**Finding the biaxial strain in the (001) plane at which Sn (diamond) reaches the wanted mean nearest-neighbour distance**

At what biaxial strain in the (001) plane does the mean nearest-neighbour distance of Sn (diamond) come to 2.827 Å, within 0.001 Å? The runs below, done with PBEsol in VASP 6.6.1, answer this. Keep in mind that we can run it at -1, -0.5, 0, +0.5 and +1 %, and at no other setting.

The first run, at 0 %, gave 2.832 Å. Up to now the value is too high. It is known that stretching a crystal usually moves its atoms apart. Following that, the search moves on to -0.5 %, where the result is 2.827 Å. This result is close enough to 2.827 Å, so no further runs are needed. The search took two runs in total.